The aim is to find the biaxial strain in the (0001) plane at which TaVSiC (R3m) has a density of 8.564 g/cm³ (tolerance 0.010 g/cm³). Calculations were run with PBE in CP2K. The available settings are limited to -1.2, 0, +1.2 and +2.4 %.

A first calculation at +1.2 % returns 8.654 g/cm³.

The current value is too high, and stretching a crystal usually lowers its density. The search therefore continued with +2.4 %, which produced 8.570 g/cm³.

The result falls within the tolerance, which completes the search.